### Matching a required mean nearest-neighbour distance among crystals that contain copper

Which of 11 crystals that contain copper reaches a mean nearest-neighbour distance of 2.036 Å, within 0.030 Å? Candidates are calculated one after another with PBE in CP2K.

Each candidate's mean atomic mass is known in advance:

```
candidate,mean atomic mass (u)
Al2NiCu2Ag3 (Amm2),70
NaCuPdH4 (I-4m2),28
CuPbH3 (cubic perovskite),55
AlNiCu (I4mm),50
Al5NiCu2 (Pmm2),40
ZnCdCu2O4 (P4/mmm),46
HfZnCu2Se4 (I-4),86
GaInCu2O4 (P-3m1),47
Cr3CuC (Pm-3m),46
ScInCu2O4 (P2/m),44
CuAu2Sn (P-6m2),144
```

In earlier results for crystals that contain copper, the mean atomic mass and the mean nearest-neighbour distance mostly rise together. A candidate with a higher mean atomic mass is therefore expected to have a larger mean nearest-neighbour distance.

Starting with GaInCu2O4, the calculated mean nearest-neighbour distance is 1.939 Å. The result is below target. Next is CuPbH3, with a higher mean atomic mass of 55 u, giving 2.047 Å. The result lies within the tolerance, so the search stops at this crystal.